This entry tracks the search for the biaxial strain in the (0001) plane that brings the volume per atom of Zn6Te3SeS2 (P31m) to 25.7 Å³, within 0.1 Å³, using PET-OMat-S calculations in UPET. Keep in mind that results exist only at -1.6, -0.8, 0, +0.8 and +1.6 %.

The first run, at 0 %, gives 25.4 Å³. So far the result is too low. We know that stretching a crystal usually gives it more volume, so the search moves to +1.6 %. That run gives 26.0 Å³. From the last two runs, a linear estimate gives roughly +0.80 %. The next run is at +0.8 %, the nearest available, and gives 25.7 Å³. That result is within the tolerance, which ends the search.